The task is to find the pressure at which InCuBr4 (C2/m) has a minimum direct gap of 0.488 eV, within 0.006 eV, using PBE+D3(BJ) in VASP. Calculations are available only at 0, 0.5, 1, 1.5 and 2 GPa.

Starting at 0 GPa, the value is 0.429 eV. Too low at the end of the range: the first run leaves only one side to search. Running 1 GPa next gives 0.489 eV. The result is within the tolerance, and no further run is needed. Interpolating between the runs gives about 0.983 GPa for exactly 0.488 eV.